Task: tune the pressure until ZrMoN2 (P-6m2) has a Fermi velocity of 2.627 ×10⁵ m/s, within 0.005 ×10⁵ m/s. All runs are PW91 in Elk 10.4.9. Before these calculations, all structures had been relaxed with PBEsol. The available settings are limited to 0, 2.5, 5, 7.5 and 10 GPa, and the answer must be sought among these.

We started at 0 GPa and got 2.615 ×10⁵ m/s. First run was at the edge of the available settings, and the value fell short. That leaves only settings on one side to try. Running 5 GPa next: 2.663 ×10⁵ m/s. Since 0 GPa and 5 GPa bracket the target, 2.5 GPa is next. Result: 2.640 ×10⁵ m/s. Between 0 GPa and 2.5 GPa, which sit next to each other among the available settings, the result passes through 2.627 ×10⁵ m/s, but neither run lands within the tolerance. We keep 0 GPa as the closest, at 2.615 ×10⁵ m/s. Drawing a straight line between the two gives about 1.2 GPa for the target.